**Adjusting pressure to reach a target change in volume per atom for Ge (diamond)**

Search over pressure for Ge (diamond): the change in volume per atom should come to −6.68 % within 0.20 %. Calculations: Tersoff, LAMMPS. The available settings are 1.5, 3, 4.5 and 6 GPa, and no runs can be made at other values.

The first run, at 3 GPa, gives −3.59 %.

Too high. One run does not show which way to go, so a second run is made at 4.5 GPa: −5.16 %.

On a straight line through the last two runs, the target falls at about 6.0 GPa. The run at 6 GPa, closest to that, gives −6.60 %.

This meets the target within the tolerance, and no further runs are needed.

The table gives every run in the order it was carried out.

```
pressure (GPa)  change in volume (%)
3                              −3.59
4.5                            −5.16
6                              −6.60
```